Using PET-OMat-S in UPET, we calculate the substitution energy of 11 point defects in crystals that contain scandium one by one until a value of -1.34 eV, within 0.10 eV, turns up.

We start from the change in volume per atom of each candidate, known from earlier calculations:

| candidate | crystal structure | defect | change in volume (%) |
|---|---|---|---|
| ThSc3As4 | Pm-3m | Sr-doped, cell of 32 atoms | 0.164 |
| Sc3Te3N | P-62m | S-doped, cell of 28 atoms | 1.816 |
| YScIn2N4 | R-3m | Mg-doped, cell of 32 atoms | -0.494 |
| LuSc3N4 | R-3m | Cd-doped, cell of 32 atoms | 1.122 |
| ScPt3 | Cu3Au type | Y-doped, cell of 32 atoms | 1.166 |
| ScTi3Fe8 | R3m | Mn-doped, cell of 36 atoms | -0.054 |
| ScFeGe | P-62m | Cr-doped, cell of 27 atoms | 0.734 |
| Sc2S3 | C2/m | Se-doped, cell of 30 atoms | 0.702 |
| ScNbO4 | P2/c | Ca-doped, cell of 24 atoms | 3.010 |
| ScAl3In2N6 | P3m1 | Sn-doped, cell of 36 atoms | -0.621 |
| Sc2GaInO6 | R3 | Si-doped, cell of 40 atoms | -1.516 |

Earlier results for point defects in crystals that contain scandium show that those with a larger change in volume per atom mostly have a higher substitution energy. We use this to guide the choice. We start with Ca-doped ScNbO4. Its substitution energy comes out as 3.38 eV. The last value is too high. A smaller change in volume per atom points to Sr-doped ThSc3As4, at 0.164 %, which gives 0.99 eV. That result is too high, so a crystal with a smaller change in volume per atom comes next: Si-doped Sc2GaInO6, whose change in volume per atom is -1.516 %. It gives -1.35 eV. This crystal meets the target, and the search ends after three runs.